**Searching over the strain along [001] under uniaxial stress for a target transverse strain in GaCuSe2 (I-42d)**

For GaCuSe2 (I-42d), which strain along [001] under uniaxial stress gives a transverse strain of -0.41 %, to within 0.04 %? Calculations with PBEsol, run in the unnamed code, will tell us. Calculations can only be run at the following settings: -1, -0.5, +0.5 and +1 %.

Starting at +0.5 %, we obtain -0.20 %. Our value is too high. It is known that a crystal that is stretched in one direction usually shrinks across it, so the search continues with +1 %. This gives -0.38 %. This is within the tolerance, so the search stops here.